**Finding the pressure that gives In4Ni7Au (P-6m2) a chosen density of states near the Fermi level**

Here we search for one setting. What pressure brings the density of states near the Fermi level of In4Ni7Au (P-6m2) to 0.60 states/eV per atom? We accept any result within 0.01 states/eV per atom. The runs use CP2K with PBE. All structures had already been relaxed with PBEsol. The calculations here used those structures. Our choice is limited to 0, 4, 8, 12 and 16 GPa. Any other setting is outside what we can compute.

Our starting point is 0 GPa. There the value is 0.69 states/eV per atom. We started at the extreme setting. The value was too high. So we can only move in one direction, and 8 GPa comes next. It gives 0.64 states/eV per atom. From a straight line through the last two results, we expect the target near 14.4 GPa. The nearest setting on offer is 16 GPa. There we get 0.60 states/eV per atom. The result lies within the tolerance. The search is over after three runs.

For reference, the next table repeats each run from the text above, in the sequence in which the runs were carried out.

| pressure (GPa) | DOS within 0.4 eV of the Fermi level (states/eV per atom) |
|---|---|
| 0 | 0.69 |
| 8 | 0.64 |
| 16 | 0.60 |